Here the question is which of 11 crystals that contain thallium has a volume per atom of 25.84 Å³, within 0.70 Å³. To answer it, I calculate the volume per atom with PBE in VASP, one crystal at a time.

As a guide, here is the known mean atomic mass of each candidate.

| candidate | mean atomic mass (u) |
|---|---|
| NaTiTlF6 (F-43m) | 43.25 |
| TlPb2 (P6/mmm) | 206.26 |
| TlSbS3 (Pnma) | 84.46 |
| TlClO4 (F-43m) | 50.64 |
| Tl3Ni13Hg6 (P-3m1) | 117.26 |
| GaTlSe2 (I4/mcm) | 108.01 |
| GaTlBiI (P6_3mc) | 152.50 |
| La2Tl2Sb2O (Imm2) | 135.16 |
| AlTlSiO4 (P6_3) | 46.21 |
| NaLi2TlTe3 (P4/mmm) | 89.15 |
| MnTl2CoCl6 (P-3m1) | 73.53 |

Among crystals that contain thallium, a higher mean atomic mass mostly goes with a larger volume per atom, as earlier results show. This tells me which candidate to try.

1. I start with GaTlBiI, whose volume per atom comes out as 39.59 Å³.
2. Too high, so the next candidate should have a lower mean atomic mass. I pick MnTl2CoCl6, with 73.53 u, which gives 26.31 Å³.

That matches the target of 25.84 Å³, and I stop after two runs.